For Al2GaAs3 (Imm2), the mean nearest-neighbour distance is to reach 2.4690 Å, within 0.0030 Å. The pressure needed for this is found with PBEsol calculations in SIESTA 5.4.2. The calculations cover only the settings 0, 1.5, 3, 4.5 and 6 GPa.

Starting at 6 GPa, the value is 2.4115 Å. So far the value is too low. It is known that pressure usually brings the atoms closer together. The search therefore moves to 3 GPa, which gives 2.4389 Å.

By a linear estimate from the last two runs, the target lies at about -0.3 GPa. The next run is at 0 GPa, the closest setting. It gives 2.4710 Å. The result is close enough to the target. The search took three runs.